**Finding a target net spin moment per atom among crystals of space group P6/mmm that contain boron**

Using VASP 6.6.1 with PBE+U, we calculate the net spin moment per atom of 12 crystals of space group P6/mmm that contain boron one at a time, until one reaches 1.140 μB within 0.030 μB. Before starting, it helps to recall the volume per atom of the candidates, known from earlier calculations:

| candidate | volume per atom (Å³) |
|---|---|
| Eu3Pd13B2 | 17.6 |
| Gd3Cu11B4 | 13.4 |
| GdLuNi8B2 | 12.3 |
| GdLu4Ni19B6 | 11.9 |
| Eu2Rh9B6 | 14.0 |
| GdAu4B | 18.5 |
| CaGdNi8B2 | 12.6 |
| GdFeCo3B | 12.7 |
| GdCo3RuB | 12.9 |
| GdCo4B | 12.5 |
| EuRh4B | 15.8 |
| Gd2Rh9B6 | 13.8 |

To choose among the candidates, we use a trend seen in earlier results for crystals of space group P6/mmm that contain boron: those with a larger volume per atom mostly show a larger net spin moment per atom.

We start the search with GdAu4B and obtain 1.257 μB.

Since the value is too high, the next candidate should have a smaller volume per atom. We take Eu3Pd13B2, with 17.6 Å³, which gives 1.150 μB.

With this, the target of 1.140 μB is met, and the search among the crystals ends.